This search looks for the pressure at which the density of states near the Fermi level of PrO2 (fluorite) equals 2.422 states/eV per atom, with a tolerance of 0.005 states/eV per atom. The calculations are done with WC in FLEUR. The geometries come from an earlier relaxation with PBEsol. Only the settings 0, 2, 4, 6 and 8 GPa can be computed.

At 0 GPa, the starting point, the result is 2.432 states/eV per atom. A value too high at the extreme setting leaves settings on one side only. Of these, 2 GPa comes next. Its result is 2.407 states/eV per atom. No available setting reaches the target of 2.422 states/eV per atom within the tolerance. It lies between the results for the neighbouring settings 0 GPa and 2 GPa. The closer of these is 0 GPa, which gives 2.432 states/eV per atom. By linear interpolation, the target would be reached at about 0.8 GPa.